**Setting the mean nearest-neighbour distance of Si5Ge2Sn (P3m1): a search over biaxial strain in the (0001) plane**

The question is which biaxial strain in the (0001) plane brings the mean nearest-neighbour distance of Si5Ge2Sn (P3m1) to 2.3966 Å, within 0.0010 Å. Calculations with r2SCAN in VASP 6.6.1 answer it. Runs are available only at -1.6, -0.8, 0, +0.8 and +1.6 %.

The first run, at 0 %, gives 2.4070 Å. Current result: too high. Because stretching a crystal usually moves its atoms apart, the search moves to −0.8 %. Result: 2.4017 Å. From a straight line through the two latest results, the target is expected near −1.57 %. At −1.6 %, the nearest setting available, the result is 2.3966 Å. This meets the target of 2.3966 Å within tolerance, so no further runs are needed.